## Finding the share of Tl replaced by Zn that gives LaTl (CsCl type) a chosen volume per atom

Calculations with r2SCAN in VASP are used to find out at which share of Tl replaced by Zn the volume per atom of LaTl (CsCl type) equals 26.265 Å³, within 0.300 Å³. Only the following settings are available for runs: 0, 33.3, 66.7 and 100 %.

At 66.7 %, the starting point, the result is 28.295 Å³.

The value is above the target. With only one run we do not yet know the direction, so we try 0 % and obtain 31.387 Å³.

The last step went the wrong way, so we try 100 %, on the other side. This gives 26.366 Å³.

With 26.366 Å³ at 100 %, the target is met. In total we needed three runs.

For reference, all runs are collected in the following table in the order they were made.

| share replaced (%) | volume per atom (Å³) |
|---|---|
| 66.7 | 28.295 |
| 0 | 31.387 |
| 100 | 26.366 |